## Finding the pressure that gives AlB2N3 (Cmc2_1) a chosen change in volume per atom

This page records a search for the pressure at which the change in volume per atom of AlB2N3 (Cmc2_1) comes to -2.772 %, with a tolerance of 0.200 %. All runs use PET-MAD-S 1.6 in UPET. The set of possible runs is fixed: 4, 8, 12 and 16 GPa.

Starting at 4 GPa, the result is -1.374 %. With the first run at the end of the available range and its result too high, the search can only move one way. Next is 8 GPa, which gives -2.667 %. The result lies within the tolerance, which ends the search after two runs.